The question is which of 12 crystals of four elements has an effective hole mass of 1.148 mₑ, within 0.100 mₑ. The effective hole mass is calculated with PBEsol in Quantum ESPRESSO 7.5, one candidate at a time. Values of the band gap from earlier calculations are available for all candidates and are shown below.

```
candidate     structure  band gap (eV)
ScGaIn4N6            Cm            0.9
HfAl2PbO6         I-42m            2.5
Hf4Zn3SnO12        Im-3            3.6
BaSrCdO3           Imm2            0.7
K3LaY2Te6          C2/m            1.2
Zn2BeSeS2          P3m1            1.9
Zn2Sn2AsP3           C2            0.6
AlGa6InO12           P1            2.1
TiMn2MoO7            Cm            0.3
LaHfNO2      I2_12_12_1            2.4
B8Sb4As3P         I-4m2            0.7
LiScZr2O6         I-42m            3.1
```

Among crystals of four elements, a larger band gap has generally gone together with a larger effective hole mass in earlier results, which helps to decide which candidate to try.

The first candidate is B8Sb4As3P, with a calculated effective hole mass of 0.234 mₑ. To bring the result up, a crystal with a larger band gap is needed, and K3LaY2Te6, with a band gap of 1.2 eV, gives 0.362 mₑ. As the result is too low, the search moves to a larger band gap and takes Zn2BeSeS2 (1.9 eV), which comes out at 0.352 mₑ. Contrary to the rule of thumb, Zn2BeSeS2 took the result further from the target, which shows that the band gap does not decide the matter alone. The search goes on. Since the result lies below the target, the next candidate should have a larger band gap. The crystal LaHfNO2, with 2.4 eV, gives 1.148 mₑ. The result lies within the allowed deviation from the target, and this crystal ends the search.